Our goal here is a volume per atom of 11.071 Å³ for IrRu3O8 (C2/m), within 0.010 Å³. We vary the biaxial strain in the (001) plane and calculate each setting with BLYP in SIESTA. We can only run calculations at -1.5, -0.75, 0, +0.75 and +1.5 %, so those are the settings we have to work with.

Running first at 0 %, we get 11.124 Å³. Right now we are too high. Here the physics helps: stretching a crystal usually gives it more volume. That points us to -1.5 %, which gives 11.016 Å³. Fitting a straight line to the last two results, we land at roughly -0.74 %. The closest setting is -0.75 %, and there we get 11.072 Å³. We now hit 11.071 Å³ within the tolerance, which finishes the search after three runs.